The aim is to find the pressure at which the density of SiH9C3Cl (P2_1/m) reaches 1.32 g/cm³, within 0.01 g/cm³. This is determined by calculations with r2SCAN+rVV10 in the unnamed code. Calculations are available only at the following settings: 0, 0.5, 1 and 1.5 GPa.

Run 1 is made at 1.5 GPa and gives 1.36 g/cm³. It is known that pressure raises the density. As the value was too high, the search moved to 1 GPa, and the result was 1.32 g/cm³. The result agrees with the target of 1.32 g/cm³ within the tolerance, so no further runs were made.